### A search among crystals that contain indium for a given density: progress report

We are looking for a crystal among 12 crystals that contain indium whose density is 6.955 g/cm³, to within 0.100 g/cm³. Each candidate is calculated with LDA in CP2K 2026.2, one after the other.

The following table lists the mean atomic mass of each candidate, known before the search.

\begin{tabular}{lrr}
\hline
candidate & structure & mean atomic mass (u) \\
\hline
AlIn2Bi3 & P3m1 & 147.26 \\
InTe & NiAs type & 121.21 \\
GaIn2SbAs2 & Imm2 & 95.16 \\
In7As2P3N2 & Cm & 76.75 \\
Ga2InBi2P & P3m1 & 117.20 \\
Sc3InB2N6 & C2 & 29.61 \\
GaInTeSe & P4\_2/mcm & 97.78 \\
Sc3InN4 & R-3m & 38.21 \\
Ga3In2N5 & R3m & 50.88 \\
Al3InP4 & P-4m2 & 39.96 \\
In3SbAs2 & P3m1 & 102.68 \\
Al2GaInSb2As2 & Pm & 78.98 \\
\hline
\end{tabular}

Earlier results for crystals that contain indium show that those with a higher mean atomic mass mostly have a higher density. We use this to guide the choice of candidates.

A first run for Ga2InBi2P yields 6.806 g/cm³. The result is below the target, which points to a crystal with a higher mean atomic mass. Next is InTe (121.21 u), giving 6.923 g/cm³. That matches the target of 6.955 g/cm³ within the tolerance, and the search ends after two runs.